Search over share of Ta replaced by Ag for a target volume per atom in Ta (bcc)

The aim is to find the share of Ta replaced by Ag that brings the volume per atom of Ta (bcc) to 17.448 Å³, within 0.050 Å³. We answer this with PBEsol in VASP. The available settings are limited to 0, 12.5, 50, 75 and 100 %.

A first run at 50 % gives a value of 17.233 Å³.

The result lies below the target, so we probe 12.5 % to see which way the value moves. This run gives 17.423 Å³.

The search therefore ends after two runs, since the result falls within the tolerance.